### Determination of the strain along [110] under uniaxial stress that yields a target density in Ba2TiSnO6 (P4/mmm)

The aim is to identify the strain along [110] under uniaxial stress for which Ba2TiSnO6 (P4/mmm) exhibits a density of 6.41 g/cm³ within 0.01 g/cm³. The calculations employ LAK as implemented in VASP 6.6.1. Runs could be performed exclusively at 0, +1.5, +3 and +4.5 %, and no intermediate settings were considered.

The search starts at 0 % and returns 6.47 g/cm³.

The value obtained so far is too high. Since stretching a crystal usually lowers its density, the next run used +1.5 %, which gave 6.41 g/cm³.

This falls within the tolerance, and the search is accordingly concluded.